We want the lattice parameter a of Au8S (F-43m) to be 8.73 Å, give or take 0.01 Å. The setting we change is the pressure. Each run is a PBEsol calculation in Quantum ESPRESSO. Pick from 0, 2, 4 and 6 GPa. Those are the only settings we can run.

Our first setting is 0 GPa. It gives 8.82 Å. The last value was too high. Since pressure usually shortens the lattice parameters, the right move is toward 2 GPa. The result there is 8.77 Å. Using a straight line through the last two runs, we expect the target near 3.6 GPa. The closest setting is 4 GPa, and it gives 8.73 Å. Good, that is within the tolerance. No more runs are needed.